The aim is to determine at which thickness of a film with (010) faces the density of states near the Fermi level of NbW (Cmmm) reaches 0.868 states/eV per atom, within 0.010 states/eV per atom. This is addressed with calculations at the PBEsol+SOC level in GPAW 26.7.0. All calculations used structures that had previously been relaxed with PBE. Calculations are available only at 6.8, 11.4, 15.9 and 20.5 Å.

A first calculation at 15.9 Å yields 0.788 states/eV per atom. The value is lower than the target. To establish which way to proceed, a second calculation is performed at 11.4 Å, which yields 0.862 states/eV per atom. This is within the tolerance of the target, and the search ends here.